### A screen of crystals that contain zinc by effective electron mass

This part of the data set asks which of 10 crystals that contain zinc has an effective electron mass of 0.16 mₑ, within 0.01 mₑ. The effective electron mass is calculated for one candidate at a time with PBEsol in VASP 6.6.1. For each candidate, the band gap is already known from previous calculations. These values are listed below.

| candidate | band gap (eV) |
|---|---|
| Zn7Se6S (Imm2) | 1.3 |
| Mg3Zn5Se4S4 (Pm) | 1.8 |
| Zn4Te3Se (Pmm2) | 1.0 |
| MgZn3SeS3 (R3m) | 1.6 |
| MgZn3Se4 (P3m1) | 1.4 |
| MgZnO2 (Ima2) | 1.7 |
| Zn4HgS5 (R3m) | 0.9 |
| Mg2Zn3CdO6 (R3) | 1.2 |
| Zn4Si2GeSnO12 (R3) | 2.6 |
| MgZn2Te3 (P-4m2) | 1.5 |

The choice of candidates is guided by earlier results for crystals that contain zinc. In these, a larger band gap has mostly come with a larger effective electron mass.

1. The search begins with Zn4Si2GeSnO12, which gives 0.26 mₑ.
2. The last result is too high, so a crystal with a smaller band gap is next: Mg3Zn5Se4S4, whose band gap is 1.8 eV. It gives 0.16 mₑ.

It matches the target of 0.16 mₑ, so the search ends here.